Among 8 crystals that contain barium, one with a formation energy of -2.3687 eV/atom, within 0.0400 eV/atom, was sought by calculating candidates in sequence with VASP and SCAN.

The table below lists the volume per atom of each candidate, taken from earlier calculations.

| candidate | volume per atom (Å³) |
|---|---|
| BaWF6 (Fm-3m) | 23.352 |
| BaZrAl2O6 (R32) | 10.783 |
| Ba2ZrTiO6 (Fm-3m) | 13.721 |
| Ba3SeS2 (P-6m2) | 34.054 |
| BaNa2SiTe4 (I-42m) | 34.918 |
| BaSrZrNbO6 (F-43m) | 14.107 |
| Ba2ZrSnO6 (Fm-3m) | 14.418 |
| BaHfSb2O8 (P-3m1) | 17.633 |

The choice was guided by earlier results for crystals that contain barium, in which a larger volume per atom mostly came with a higher formation energy.

A first calculation for BaZrAl2O6 gave -3.2567 eV/atom. This is too low, so I turned to a crystal with a larger volume per atom: BaWF6, whose volume per atom is 23.352 Å³. It gave -3.0106 eV/atom. To bring the value up, I chose Ba3SeS2, whose volume per atom is larger at 34.054 Å³. Its result was -2.3507 eV/atom. Its value matches the target of -2.3687 eV/atom within the tolerance, so this is the crystal I was looking for.